Finding a set mean nearest-neighbour distance among crystals of space group Pnma

Question: which of 11 crystals of space group Pnma has a mean nearest-neighbour distance of 2.2651 Å, within 0.0100 Å? The mean nearest-neighbour distance is calculated with PBEsol in VASP, one candidate at a time. Candidates and their known mean atomic mass:

```
candidate	mean atomic mass (u)
Cs2PO3F	52.0
GaInO3	46.5
CuBiO2	76.1
MnB	32.9
LaTiO3	47.0
SbF3	44.7
FeAs	65.4
Ca2SiO4	24.6
LiZnF3	25.9
AgSbS2	73.4
MgAgN	48.7
```

Among crystals of space group Pnma, those with a higher mean atomic mass mostly have a larger mean nearest-neighbour distance. The search uses this. Run 1 is Ca2SiO4. Its mean nearest-neighbour distance comes out as 1.8330 Å. That is too low. So the next candidate has a higher mean atomic mass: FeAs, with 65.4 u. It gives 2.3037 Å. Too high, so the search moves to a lower mean atomic mass. Cs2PO3F has 52.0 u and gives 1.9782 Å. The search ended without a match after three runs. The results so far and the search rule place the wanted mean atomic mass between 52.0 u and 65.4 u. None of the untried candidates falls in that range. The closest result was that of FeAs, with 2.3037 Å.